There are 9 crystals that contain sulfur to choose from, and the target is a minimum direct gap of 3.3 eV, within 0.1 eV. Each candidate gets its own PBE0 calculation in VASP 6.6.1. The atoms sit where a prior relaxation with r2SCAN+D3(BJ) placed them. Already on hand for all candidates is the mean atomic mass, given below.

| candidate | mean atomic mass (u) |
|---|---|
| Bi2S3 (Pnnm) | 102.8 |
| Ti2Sn3Se5S5 (Cm) | 67.1 |
| MgTiS3 (P4mm) | 33.7 |
| ScInS3 (P3m1) | 51.2 |
| Mo4Se7S (Pm) | 80.7 |
| P2S3 (P2_1/c) | 31.6 |
| WMoSe2S2 (P-6m2) | 83.6 |
| P4S5 (P2_1/m) | 31.6 |
| As2S3 (P2_1/c) | 49.2 |

For crystals that contain sulfur, earlier calculations suggest that the minimum direct gap is mostly smaller when the mean atomic mass is higher. The choice of candidates follows that trend. A calculation for As2S3 opens the search and yields 3.7 eV. Too high, then. Next is Ti2Sn3Se5S5, whose mean atomic mass of 67.1 u is higher, and it yields 1.9 eV. The last two points suggest, along a straight line, a mean atomic mass near 53.2 u. Among those left, ScInS3 is closest at 51.2 u, and its result is 3.3 eV. This crystal fits, and the search ends here.